This entry finds the biaxial strain in the (001) plane at which the volume per atom of SiO2 (rutile) reaches 7.79 Å³, within 0.02 Å³. Calculations with non-SCC DFTB in DFTB+ 25.1 supply each value. Only the settings 0, +0.75, +1.5 and +2.25 % are available for this search.

The search begins at 0 %, which yields 7.48 Å³. The current value is too low. It is known that stretching a crystal usually gives it more volume. This points the search to +0.75 %, and the run there gives 7.58 Å³.

A linear estimate from the last two runs puts the target near +2.33 %. The run at +2.25 %, the closest setting available, gives 7.79 Å³. This lies within the tolerance, so the search stops here.